## Identifying, among crystals that contain lutetium, a crystal with a specified formation energy

Among 10 crystals that contain lutetium, a crystal is sought with a formation energy of -0.6957 eV/atom, within a tolerance of 0.1000 eV/atom. The formation energy of each candidate is calculated in turn with r2SCAN, using the unnamed plane-wave code.

The mean atomic mass of each candidate, already known, is listed in the following table.

```
candidate       structure  mean atomic mass (u)
LuNiBC             P4/nmm                 64.12
LuGaO3               C2/m                 58.54
Lu2GaInO6           P-6m2                 63.05
Lu2Ga8Fe           P4/mmm                 87.60
NaLi2Lu3Rh3Sb3       Imm2                102.98
LuNbSi2O8           I-4m2                 37.67
LuSc7Te               P-6                 68.58
Lu4GeSnTe2            I-4                143.30
LuGa3O6                R3                 48.01
LaLuSe3              Pnma                110.16
```

For crystals that contain lutetium, earlier results suggest that a higher mean atomic mass usually accompanies a higher formation energy, and the candidates are chosen with this in mind. The first calculation, for LuNbSi2O8, gives a formation energy of -3.1604 eV/atom. This result is too low, so a crystal with a higher mean atomic mass is taken next: NaLi2Lu3Rh3Sb3, with a mean atomic mass of 102.98 u. It gives -0.8137 eV/atom. On a linear estimate, the target should be met at a mean atomic mass near 106.26 u. LaLuSe3, with a mean atomic mass of 110.16 u, is the nearest of the remaining crystals and gives -2.2358 eV/atom. Against the expected tendency, LaLuSe3 lies further from the target than before. The mean atomic mass evidently does not determine the outcome on its own, and the search proceeds. Since the value falls short of the target, the next candidate should have a higher mean atomic mass. The choice falls on Lu4GeSnTe2 (143.30 u), which gives -0.6441 eV/atom. The result matches the target of -0.6957 eV/atom, so this crystal is the one sought.